### Strain along [1-100] under uniaxial stress needed for a chosen mean nearest-neighbour distance in HfNb2Mo3N6 (P3m1)

We looked for the strain along [1-100] under uniaxial stress at which the mean nearest-neighbour distance of HfNb2Mo3N6 (P3m1) comes to 2.1945 Å, allowing a tolerance of 0.0010 Å. Each run used r2SCAN in VASP. Calculations are available only at the following settings: -3, -1.5, 0, +1.5 and +3 %.

The search begins at 0 %, which gives 2.2027 Å.

The value so far is too high. Since stretching a crystal usually moves its atoms apart, the next setting to try is −3 %, which gives 2.1855 Å.

A straight-line estimate through the last two runs lands at about −1.4 %. Since −1.5 % is the nearest available setting, that was run next, giving 2.1941 Å.

That meets the target within the tolerance, which ends the search after three runs.